## Screening crystals of space group Pmm2 for a specified electron–phonon coupling constant

Out of 12 crystals of space group Pmm2, the search looks for one with an electron–phonon coupling constant of 0.480 ± 0.020. Each candidate is calculated in turn with PBEsol in the unnamed code.

Values of Fermi velocity from earlier calculations are available for all candidates and are shown here.

```
candidate  mean Fermi velocity (×10⁵ m/s)
Ag3Au                                11.4
Cu3Au                                 8.5
CuPtMo2                               3.7
NiIrSi2                               5.5
VWSiC                                 2.8
TaWC2                                 3.7
Mo2SiC                                4.1
PtIrW2                                5.5
AgPtW2                                4.0
AgPtMo2                               3.8
NbMoN2                                4.7
PtRhMo2                               5.3
```

In earlier results for crystals of space group Pmm2, the electron–phonon coupling constant was mostly smaller when the Fermi velocity was higher. This tendency is used to select among the candidates.

Cu3Au is taken first. Its electron–phonon coupling constant comes out as 0.190. This result is too low. A crystal with a lower Fermi velocity is therefore next. This is NbMoN2, with a Fermi velocity of 4.7 ×10⁵ m/s. It gives 0.479. After two runs, NbMoN2 is found to meet the target, with 0.479.